Here we search for the strain along [001] under uniaxial stress that gives TiN (rock salt) a volume per atom of 9.22 Å³, with a tolerance of 0.01 Å³, by running GFN1-xTB calculations in tblite. Runs are available at -2, -1, 0, +1 and +2 % and at no other settings.

A first calculation at 0 % yields 9.19 Å³.

The result is too low, and stretching a crystal usually gives it more volume. Following that, we choose +1 % for the next run and obtain 9.22 Å³.

This result is close enough to the target, so the search stops after two runs.